### On the pressure needed for a given lattice parameter a in GaAl3N4 (P-43m)

Which pressure gives GaAl3N4 (P-43m) a lattice parameter a of 4.317 Å, within 0.005 Å, is determined here by calculations with MS2 in VASP. Runs could be performed at 0, 4, 8, 12 and 16 GPa and at no other settings.

The first run, at 0 GPa, gives 4.389 Å. The value so far was too high. Since pressure usually shortens the lattice parameters, the next run moved to 8 GPa, which gave 4.340 Å.

The last two runs, joined by a straight line, point to about 11.8 GPa. The closest available setting, 12 GPa, gives 4.317 Å. The result falls within the tolerance, which concluded the search.

All of the runs just described appear in the table below, arranged in the order they were performed.

| pressure (GPa) | a (Å) |
|---|---|
| 0 | 4.389 |
| 8 | 4.340 |
| 12 | 4.317 |